The question is which of 10 crystals of three elements has a volume per atom of 24.976 Å³, to within 1.000 Å³. The volume per atom is calculated for one candidate at a time with Quantum ESPRESSO 7.5 at the rVV10 level. For each candidate, the mean atomic mass is available beforehand, as shown below.

```json
[
  {"candidate": "Y2Ge2Te5", "structure": "P-3m1", "mean atomic mass (u)": 106.79},
  {"candidate": "GeBi2Te4", "structure": "R-3m", "mean atomic mass (u)": 143.00},
  {"candidate": "WMo3Te8", "structure": "Pmm2", "mean atomic mass (u)": 124.37},
  {"candidate": "B2AsN", "structure": "P-4m2", "mean atomic mass (u)": 27.64},
  {"candidate": "TiWC", "structure": "P3m1", "mean atomic mass (u)": 81.24},
  {"candidate": "B3AsN2", "structure": "P6_3/mmc", "mean atomic mass (u)": 22.56},
  {"candidate": "Mo2Te3S", "structure": "P3m1", "mean atomic mass (u)": 101.13},
  {"candidate": "SrCaS2", "structure": "P4/mmm", "mean atomic mass (u)": 47.95},
  {"candidate": "PbBi2Te4", "structure": "R-3m", "mean atomic mass (u)": 162.22},
  {"candidate": "VWN2", "structure": "P-6m2", "mean atomic mass (u)": 65.70}
]
```

Earlier results for crystals of three elements show that those with a higher mean atomic mass mostly have a larger volume per atom, and this guides the choice of candidate. First in line is GeBi2Te4, with a calculated volume per atom of 33.827 Å³. To lower the result, a candidate with a lower mean atomic mass is needed, and Mo2Te3S (101.13 u) is calculated next, giving 24.408 Å³. This is the crystal that was looked for, and no further candidates need be examined.